Looking through crystals of space group P3m1 for the right transverse speed of sound

Which of these 11 crystals of space group P3m1 has a transverse speed of sound of 5.08 km/s, within 0.07 km/s? I calculated the transverse speed of sound one candidate at a time with MACE-MPA-0 in MACE. The candidates, with their mean atomic mass, which is known already:

```
candidate,mean atomic mass (u)
TaAlN2,58.99
Al4Ni3Cu3Ag2,57.53
Al2GaN3,27.62
Co10NiCu,59.30
In6SbAs5,98.77
TiAlAg,60.91
Ti2NbSiC4,33.10
LiInTe2,94.24
ZnSiCS,34.38
AlGa2As2N,55.05
Zn3CuO4,40.46
```

Past results on crystals of space group P3m1 point one way. A higher mean atomic mass usually comes with a lower transverse speed of sound, and that helps decide what to try. Candidate 1 is Ti2NbSiC4, with a transverse speed of sound of 3.46 km/s. That's too low, so next is a crystal with a lower mean atomic mass: Al2GaN3, at 27.62 u. It gives 5.11 km/s. This result fits, so this crystal is the answer and the search ends.